**Shear strain between [100] and [010] as a means of setting the mean nearest-neighbour distance of VCd2AsO7 (C2/m)**

We determine the shear strain between [100] and [010] at which the mean nearest-neighbour distance of VCd2AsO7 (C2/m) reaches 1.7883 Å to within 0.0006 Å, using LDA calculations performed with VASP 6.6.1. Calculations could be carried out only at 0, +1.8, +3.6 and +5.4 %.

The first run, at 0 %, gives 1.7894 Å. A result that is too high at the outermost setting leaves only one direction open. The subsequent run therefore used +3.6 %, for which the value was 1.7835 Å. The target lies between the results at 0 % and +3.6 %, so the next run is made at +1.8 %, between them. It gives 1.7866 Å. No available setting meets the target of 1.7883 Å within the tolerance. The adjacent settings 0 % and +1.8 % bracket it, and the nearer result is that of 0 %, namely 1.7894 Å. A straight line between the two results would reach the target near +0.7 %.

The table below lists each of the runs discussed, in the order of execution.

| strain (%) | mean nearest-neighbour distance (Å) |
|---|---|
| 0 | 1.7894 |
| 3.6 | 1.7835 |
| 1.8 | 1.7866 |